# Finding the strain along [0001] under uniaxial stress that gives Hf3CN2 (P-3m1) a chosen mean nearest-neighbour distance

For Hf3CN2 (P-3m1), we look for the strain along [0001] under uniaxial stress at which the mean nearest-neighbour distance equals 2.244 Å within 0.001 Å. Each run uses LDA in VASP. The calculations cover only the settings -2, -1, 0, +1 and +2 %.

We start the search at 0 %, which gives 2.238 Å. So far the value is too low. Given that stretching a crystal usually moves its atoms apart, the search turns to +1 %, where the calculation yields 2.241 Å.

A straight line through the two latest runs meets the target near +2.0 %. The closest setting on offer is +2 %. It returns 2.244 Å. This lies within the tolerance, and the search ends after three runs.